Which biaxial strain in the (100) plane gives Sr3Ni2O5 (Immm) the wanted maximum atomic spin moment

The aim is the biaxial strain in the (100) plane at which the maximum atomic spin moment of Sr3Ni2O5 (Immm) comes to 0.340 μB, within 0.005 μB. The runs use PBE in Quantum ESPRESSO. Calculations are available only at -2.4, -1.2, 0, +1.2 and +2.4 %.

A first calculation at -2.4 % returns 0.127 μB. Since the first run sat at the edge of the available settings and fell short of the target, the search can move in one direction only. -1.2 % comes next and yields 0.211 μB. Drawing a straight line through the last two points puts the target near +0.6 %. At +1.2 %, the nearest available setting, the value is 0.337 μB. The result lies close enough to 0.340 μB, within the tolerance, and the search is complete.

The table gives every run from this text, in order of execution.

| strain (%) | max. spin moment of an atom (μB) |
|---|---|
| -2.4 | 0.127 |
| -1.2 | 0.211 |
| 1.2 | 0.337 |